Finding the shear strain between [0001] and [11-20] that gives B6As (R-3m) a chosen minimum direct gap

The aim is to find the shear strain between [0001] and [11-20] at which B6As (R-3m) has a minimum direct gap of 2.451 eV, within 0.010 eV. The runs use PBEsol in Quantum ESPRESSO. Calculations are available only at 0, +0.75, +1.5 and +2.25 %.

The search starts at +1.5 %. This gives 2.526 eV. This lies above the target. To find the direction, a run at 0 % follows. It yields 2.661 eV. A straight line through the last two runs reaches the target at about +2.33 %. The nearest available setting is +2.25 %. It gives 2.457 eV. The result lies within the tolerance. No further runs were needed.